Which of 13 crystals of two elements has an elastic constant C12 of 81.3 GPa, to within 4.0 GPa? To answer this, candidates are calculated one after another with revPBE+D3(BJ), using CP2K. The mean nearest-neighbour distance of each candidate is known from earlier calculations and is listed below.

```
candidate,structure,mean nearest-neighbour distance (Å)
InSe,P6_3/mmc,2.661
InTe,P6_3/mmc,2.820
AlP,rock salt,2.476
Bi2Se3,R-3m,2.898
CdSe,zinc blende,2.641
AlN,rock salt,1.999
CdTe,zinc blende,2.810
ZnO,wurtzite,1.991
Bi2Te3,R-3m,3.097
GaAs,zinc blende,2.449
GaN,wurtzite,1.956
MgO,rock salt,2.112
BN,wurtzite,1.554
```

Earlier results for crystals of two elements show that those with a larger mean nearest-neighbour distance mostly have a lower elastic constant C12, and this guides the choice of candidates.

1. The first candidate is CdTe, whose elastic constant C12 comes out as 38.9 GPa.
2. As the value is too low, the search moved to a smaller mean nearest-neighbour distance, taking GaAs (2.449 Å). The outcome was 51.3 GPa.
3. A linear estimate from the last two results suggests a mean nearest-neighbour distance of roughly 1.576 Å. The closest remaining candidate is BN, with 1.554 Å, whose calculation yielded 130.6 GPa.
4. From a linear estimate through the last two points, a mean nearest-neighbour distance of about 2.110 Å is expected to meet the target. MgO, with 2.112 Å, lies closest, and it gave 79.1 GPa.

This crystal meets the requirement, and the search is accordingly closed.